This section searches 13 crystals of three elements for a minimum direct gap of 3.422 eV, within 0.200 eV. Calculations are done individually with VASP 6.6.1, using PBE0. The calculations were performed on structures previously relaxed with PBEsol. Known values of the mean atomic mass for all candidates are given in the following table.

| candidate | mean atomic mass (u) |
|---|---|
| YVO4 (I4_1/a) | 34.0 |
| Al3SbAs2 (I-4m2) | 58.8 |
| Sc3GaN4 (P-43m) | 32.6 |
| HgCdTe2 (R3m) | 142.1 |
| Sc3BN4 (Pm) | 25.2 |
| BaTiO3 (Amm2) | 46.6 |
| LaScO3 (P6_3/mmc) | 46.4 |
| Mg3Ti2O7 (Cmc2_1) | 23.4 |
| Ge2TeSe (R-3m) | 88.0 |
| Al5InAs6 (P3m1) | 58.3 |
| Al6As5P (P3m1) | 47.3 |
| GeSnO4 (F-43m) | 42.6 |
| CaTiO3 (R-3) | 27.2 |

Earlier results show that minimum direct gaps of crystals of three elements mostly fall as their mean atomic masses rise. The choice of candidates follows this. The first candidate is Al3SbAs2. Its minimum direct gap comes out as 2.560 eV. Since the value is below the target, GeSnO4 is chosen next for its lower mean atomic mass of 42.6 u. It yields 4.641 eV. A straight line through the last two results puts the target at a mean atomic mass of about 52.1 u. Of the remaining candidates, Al6As5P comes nearest (47.3 u), and it gives 3.541 eV. This crystal is the one sought, and the search ends.